Calculations with VASP 6.6.1, using PBEsol, are employed to determine the share of Cd replaced by Zn at which the mean nearest-neighbour distance of MgCd2Se3 (P3m1) equals 2.4650 Å to within 0.0030 Å. Calculations are, however, available only at 0, 33.3, 66.7, 83.3 and 100 %, so the answer must be drawn from these settings alone.

A first calculation at 66.7 % produces 2.4881 Å.

The result lies above the target, but one run cannot indicate the direction to move. A second run at 0 % gives 2.6033 Å.

Drawing a straight line through the two most recent results, one expects the target at roughly 80 %. At 83.3 %, the nearest available setting, the value is 2.4755 Å.

The last step went in the right direction but not far enough, so the next run is at 100 %, further on. It gives 2.4589 Å.

The search ends without success. Settings 83.3 % and 100 % are adjacent and bracket the target of 2.4650 Å, yet both results fall outside the tolerance. Of these, 100 % comes closest, giving 2.4589 Å, and a straight line between the two results would meet the target at roughly 94 %.

A complete record of the runs, in the order made, is given in the table below.

```
share replaced (%)  mean nearest-neighbour distance (Å)
66.7                                             2.4881
0                                                2.6033
83.3                                             2.4755
100                                              2.4589
```